To find the strain along [111] under uniaxial stress at which SrTiO3 (cubic perovskite) has a uniaxial stress of 5.3 GPa (within 0.6 GPa), I ran SevenNet-0 calculations in SevenNet. Runs are restricted to the following settings: -2.4, -1.2, +1.2 and +2.4 %.

Starting at +1.2 %, the result is 2.9 GPa. So far the value is too low. The next setting follows from the fact that more stretching needs more tensile stress, which points to +2.4 %. Its result is 5.7 GPa. This is close enough to 5.3 GPa, and the search ends after two runs. Interpolated, the exact target of 5.3 GPa corresponds to about +2.23 %.